Search among crystals that contain sulfur for a given Debye temperature

Target for this search: a Debye temperature of 582.52 K, within 20.00 K, among 13 crystals that contain sulfur. The candidates are calculated one by one with PBEsol in the unnamed plane-wave code. The candidates and their known values of the mean atomic mass are listed below.

```json
[
  {"candidate": "La2TaNbS8 (C2)", "mean atomic mass (u)": 67},
  {"candidate": "Cd6SeS5 (P3m1)", "mean atomic mass (u)": 76},
  {"candidate": "LiCdAgSiS4 (I-4)", "mean atomic mass (u)": 48},
  {"candidate": "Cd6SeS5 (P31m)", "mean atomic mass (u)": 76},
  {"candidate": "Hg6SeS5 (P3m1)", "mean atomic mass (u)": 120},
  {"candidate": "Pb3Se2S (Immm)", "mean atomic mass (u)": 135},
  {"candidate": "Zn2AlAgS4 (I-42m)", "mean atomic mass (u)": 49},
  {"candidate": "Ni3SO6 (R3)", "mean atomic mass (u)": 30},
  {"candidate": "CdAg2PbTeS3 (Cm)", "mean atomic mass (u)": 95},
  {"candidate": "TiSiS4 (I4_1/amd)", "mean atomic mass (u)": 34},
  {"candidate": "Al2S3 (R-3c)", "mean atomic mass (u)": 30},
  {"candidate": "Sc6As2S (C2/m)", "mean atomic mass (u)": 50},
  {"candidate": "Ca2Mg4TeS5 (C2/m)", "mean atomic mass (u)": 39}
]
```

Previous results for crystals that contain sulfur point to an opposing tendency, namely that a higher mean atomic mass mostly accompanies a lower Debye temperature. This informs the choice.

The search began with Zn2AlAgS4. Its Debye temperature came out as 322.41 K. The result falls short of the target. The next candidate is therefore Ni3SO6, whose mean atomic mass is lower at 30 u. Its result was 580.74 K. This identifies the crystal in question, and no further candidates were examined.